Here is how I looked for the biaxial strain in the (010) plane that brings the minimum direct gap of AlGaIn2O6 (Cm) to 3.788 eV, within 0.006 eV. All runs used mBJ in VASP. Relaxation of the structures was done earlier, with r2SCAN. Only -0.5, 0, +0.5 and +1 % are available as settings for these runs.

The first run, at +0.5 %, gave 3.829 eV. Since the value was too high and a single run gives no direction, I tried 0 % next and got 3.864 eV. A straight line through the last two runs reaches the target at about +1.09 %. The nearest setting available is +1 %, which gave 3.792 eV. With that, the target of 3.788 eV is met within the tolerance, and the search is done.